### Screening crystals that contain zinc by volume per atom

I am looking for a crystal among 13 crystals that contain zinc whose volume per atom is 23.228 Å³, within 0.800 Å³. Each candidate is calculated in turn with PBE in the unnamed code.

Here is the mean atomic mass of each candidate, known beforehand.

| candidate | structure | mean atomic mass (u) |
|---|---|---|
| Zn2S | P4/nmm | 54 |
| ZnSe2 | Ibam | 74 |
| Zn2BeO3 | I4/mmm | 31 |
| Zn3CuS4 | P-43m | 48 |
| Zn2GeN | R-3m | 54 |
| MgZn7O8 | Cm | 38 |
| ZnCd3SO | P6mm | 75 |
| MgZn4O | P-3m1 | 50 |
| Mg2Zn3Te5 | R3m | 88 |
| ZnCd3O4 | P-43m | 58 |
| Zn3AsN | Pm-3m | 57 |
| ZnBe4Se | P-6m2 | 30 |
| ZnSe5 | P6/mmm | 77 |

For crystals that contain zinc, earlier results suggest that a higher mean atomic mass mostly goes with a larger volume per atom, and the choice of candidates follows this.

Starting with MgZn7O8, the volume per atom is 12.307 Å³. Below target. The next choice is ZnSe2, with a higher mean atomic mass of 74 u, giving 23.535 Å³. So this is the crystal that fits the target of 23.228 Å³. The search ends after two runs.